Adjusting strain along [111] under uniaxial stress to reach a set static permittivity in Ba2ZrPbO6 (Fm-3m)

The question was which strain along [111] under uniaxial stress gave Ba2ZrPbO6 (Fm-3m) a static permittivity of 38.4, within 0.1. It was answered with calculations using r2SCAN in the unnamed plane-wave code. Runs were possible only at the following settings: -1, -0.5, 0, +0.5 and +1 %.

The first run, at 0 %, gave 37.1. As the value fell short of the target and one run could not show the direction, a second run was made at -1 %. It returned 36.2. From the last two runs, a linear estimate placed the target near +1.44 %. The nearest available setting, +1 %, gave 38.4. With the result within the tolerance around the target of 38.4, the search was complete after three runs.